**Tuning the band gap of ScCuS2 (P3m1) through the pressure**

This section asks which pressure gives ScCuS2 (P3m1) a band gap of 0.90 eV, within 0.01 eV. Each run is a PBE calculation in SIESTA 5.4.2. Runs are only possible at the following settings: 0, 1.5, 3 and 6 GPa.

Our first run is at 0 GPa and gives 0.95 eV.

Next came 1.5 GPa, which gave 0.93 eV. It was chosen because the first run, made at the outermost setting, had produced a value that was too high, leaving only the settings on one side.

A straight line through the last two runs reaches the target at about 3.8 GPa. The nearest available setting is 3 GPa, which gives 0.90 eV.

The result falls within the tolerance, which completes the search in three runs.